Which of the crystals that contain silver meets the elastic constant C12 requirement

Among 10 crystals that contain silver, the task is to find one with an elastic constant C12 of 115.08 GPa, within 3.00 GPa. The elastic constant C12 is calculated with PET-OMat-S in UPET, one candidate at a time.

From earlier calculations, the formation energy is already known for each candidate. The values are as follows.

| candidate | structure | formation energy (eV/atom) |
|---|---|---|
| Ni3Ag | Fm-3m | 0.28 |
| Cu4Ag3 | I4/mmm | 0.05 |
| ZrAg3B2 | P6/mmm | 0.56 |
| AlCu7Ag8 | P3m1 | 0.07 |
| Ti3Co4Ag | R-3m | -0.26 |
| Sc2AgAsSe2 | I-4m2 | -0.94 |
| InCu2Ag | F-43m | 0.08 |
| CaAg3Pt2 | P6/mmm | -0.31 |
| Co2Cu2Ag | R3m | 0.25 |
| CoAg2SiTe4 | I-4 | -0.03 |

In earlier results for crystals that contain silver, the formation energy and the elastic constant C12 mostly rise together, so that a higher formation energy tends to mean a higher elastic constant C12. The candidates are picked with this in mind.

A first calculation for CaAg3Pt2 gives an elastic constant C12 of 71.61 GPa. This is too low, so the next candidate has a higher formation energy: AlCu7Ag8, whose formation energy is 0.07 eV/atom. It gives 93.62 GPa. A linear estimate from the last two results places the target near a formation energy of 0.44 eV/atom. The closest remaining candidate is ZrAg3B2 (0.56 eV/atom), which gives 116.51 GPa. That value is close enough to 115.08 GPa, so this crystal is the one sought, found after three runs.